## What biaxial strain in the (001) plane gives MnNi (CsCl type) the magnetocrystalline anisotropy energy we are after

Calculations with PBEsol, run in VASP, are used to find the biaxial strain in the (001) plane that brings the magnetocrystalline anisotropy energy of MnNi (CsCl type) to 0.009 meV/atom, allowing 0.001 meV/atom either way. The choice is limited, as the calculations can be carried out only at -0.5, 0, +0.5 and +1 %.

A first calculation at 0 % comes out at 0.000 meV/atom. That is too low, and a single run does not show which way to go, so a second is made at +0.5 %. It gives 0.009 meV/atom. That is within the tolerance, so the search stops here.